Here 10 crystals that contain germanium are searched for a Debye temperature of 384.90 K, within 8.00 K, with one candidate at a time calculated by LDA in GPAW. Listed below is the volume per atom of each candidate, taken from earlier calculations.

| candidate | structure | volume per atom (Å³) |
|---|---|---|
| GeSnO4 | Cmmm | 10.5 |
| LiAlGe | half-Heusler | 17.2 |
| TiPdGe | half-Heusler | 16.5 |
| GeSe | rock salt | 20.9 |
| ZrGe | rock salt | 19.3 |
| GeS | rock salt | 18.5 |
| HfPdGe | half-Heusler | 18.1 |
| PdGe2 | fluorite | 17.4 |
| Ru2SiGe | Heusler | 12.7 |
| GeSe | R3m | 21.2 |

The choice is guided by earlier results for crystals that contain germanium: in these, a larger volume per atom mostly comes with a lower Debye temperature. Calculated first, GeSe (R3m) gives 306.43 K. Next, because the value is too low, comes GeS (rock salt), whose volume per atom of 18.5 Å³ is smaller. Its result is 431.09 K. A straight line through the last two results puts the target at a volume per atom of about 19.5 Å³. Of those left, ZrGe comes nearest (19.3 Å³), and it gives 343.23 K. The search ends here without a suitable crystal. Its guiding rule, applied to the results obtained so far, points to a volume per atom between 18.5 Å³ and 19.3 Å³, yet no remaining candidate lies in this interval. Closest was ZrGe, with 343.23 K.